## Finding the biaxial strain in the (111) plane that gives CdSe (zinc blende) a desired in-plane stress

The question here is at which biaxial strain in the (111) plane the in-plane stress of CdSe (zinc blende) reaches −0.5 GPa, within 0.1 GPa. Calculations with PET-OMat-S in UPET 0.3.1 are used to answer it. Calculations are available only at the following settings: -1.5, -0.75, +0.75 and +1.5 %.

We begin at −1.5 % and obtain −1.2 GPa. The value so far is too low. Since more stretching needs more tensile stress, the next setting to try is +0.75 %, which gives 0.6 GPa. From a linear estimate based on the last two runs, the target should be reached near −0.63 %. The closest setting we can use is −0.75 %, and it yields −0.6 GPa. At −0.75 % we obtain −0.6 GPa, which meets the target. The search needed three runs.